Question: which of 14 crystals of space group C2/m that contain germanium has a mean nearest-neighbour distance of 2.37 Å, within 0.04 Å? The mean nearest-neighbour distance is calculated for one candidate at a time, with MACE-MPA-0 in MACE. Listed below is the mean atomic mass of every candidate, known in advance.

<table>
<tr><th>candidate</th><th>mean atomic mass (u)</th></tr>
<tr><td>Ge3SnTe2Se2</td><td>94</td></tr>
<tr><td>Si4Ge</td><td>37</td></tr>
<tr><td>Pt4SiGe</td><td>147</td></tr>
<tr><td>Si3GeO8</td><td>24</td></tr>
<tr><td>Ni4SiGe</td><td>56</td></tr>
<tr><td>Zr2TiGeO8</td><td>36</td></tr>
<tr><td>Ga2In2GeO8</td><td>44</td></tr>
<tr><td>MgZnGeO4</td><td>32</td></tr>
<tr><td>SiGe3O8</td><td>31</td></tr>
<tr><td>Pd4SiGe</td><td>88</td></tr>
<tr><td>NbMnGe4</td><td>73</td></tr>
<tr><td>In4GeO8</td><td>51</td></tr>
<tr><td>HfGe3O8</td><td>44</td></tr>
<tr><td>Ge5Se3S2</td><td>66</td></tr>
</table>

Guide for the choice: in earlier results for crystals of space group C2/m that contain germanium, mean atomic mass and mean nearest-neighbour distance mostly rise together.

1. For Si3GeO8, taken first, the mean nearest-neighbour distance is 1.79 Å.
2. To bring the value up, NbMnGe4 is chosen (mean atomic mass 73 u, higher). Result: 2.68 Å.
3. The last two results, joined by a straight line, point to a mean atomic mass of about 56 u. Taking Ni4SiGe, at 56 u, gives 2.35 Å.

That matches. Search done after three runs.